### Choice of number of layers for a required electron affinity in PtS2 (CdI2 type)

This memo tracks a search on PtS2 (CdI2 type). The number of layers is varied until the electron affinity is 4.506 eV within 0.020 eV. All runs use LDA in PySCF. All geometries come from a prior relaxation with PBE+D3(BJ). Runs are possible at 1, 2, 3 and 5 layers only.

Start at 3 layers. Result: 4.831 eV.

That is too high. One run does not show which way to go, so a second run is made at 2 layers. It gives 4.719 eV.

Right direction, too small a step. We go on to 1 layer. Result: 4.509 eV.

The target was 4.506 eV. This result is within the tolerance, so the search stops.

For reference, each run is listed below in sequence.

```json
[
  {"layers": 3, "electron affinity (eV)": 4.831},
  {"layers": 2, "electron affinity (eV)": 4.719},
  {"layers": 1, "electron affinity (eV)": 4.509}
]
```